**Using the biaxial strain in its plane to bring the maximum zone-centre phonon frequency without LO shift of WS2 (single layer) to a chosen value**

We wanted to find the biaxial strain in its plane at which WS2 (single layer) had a maximum zone-centre phonon frequency without LO shift of 437.77 cm⁻¹, give or take 0.50 cm⁻¹. For that we ran WC in SIESTA. Only the settings -1, -0.5, 0, +0.5 and +1 % are admissible for the calculations.

The first run, at 0 %, gave 434.81 cm⁻¹. The value was below the target, but a single point did not show the direction, so we tried +0.5 % next and got 432.57 cm⁻¹. A straight line through the last two runs reached the target at about -0.66 %. The nearest setting available was -0.5 %, and it gave 437.74 cm⁻¹. So we had hit the target within the tolerance and stopped.